### Crystals that contain titanium: looking for a chosen maximum zone-centre phonon frequency without LO shift

The aim is to find, among 9 crystals that contain titanium, one whose maximum zone-centre phonon frequency without LO shift is 539.2 cm⁻¹ to within 20.0 cm⁻¹. Each candidate is calculated in turn with PBE, using VASP.

The table below lists the mean nearest-neighbour distance for each candidate, taken from earlier calculations.

| candidate | mean nearest-neighbour distance (Å) |
|---|---|
| TiAl2Co2 (I4/mmm) | 2.53 |
| BaTiAl2O6 (R32) | 1.93 |
| Ti2NCl (P-6m2) | 2.27 |
| TiCoPtMo (F-43m) | 2.64 |
| TiGeO4 (P-42_1m) | 1.92 |
| Ti2Al3 (R-3m) | 2.81 |
| HfTiB2 (R-3m) | 2.31 |
| Ti5SiN8 (F-43m) | 1.91 |
| TiPbSO2 (P4/mmm) | 2.25 |

In earlier results for crystals that contain titanium, the ones whose mean nearest-neighbour distance is larger mostly have a maximum zone-centre phonon frequency without LO shift that is lower, so the mean nearest-neighbour distance is a useful guide here.

First up is TiAl2Co2, with a maximum zone-centre phonon frequency without LO shift of 321.5 cm⁻¹. That is too low, so a crystal with a smaller mean nearest-neighbour distance is next: TiPbSO2, whose mean nearest-neighbour distance is 2.25 Å. It gives 373.7 cm⁻¹. Below the target. BaTiAl2O6 has a smaller mean nearest-neighbour distance, 1.93 Å, and gives 771.0 cm⁻¹. We are closing this search with no hit. Judging by the results so far and the rule we searched by, the mean nearest-neighbour distance of the wanted crystal should lie between 1.93 Å and 2.25 Å. None of the untried candidates has a mean nearest-neighbour distance in that interval. The closest was TiPbSO2, with 373.7 cm⁻¹.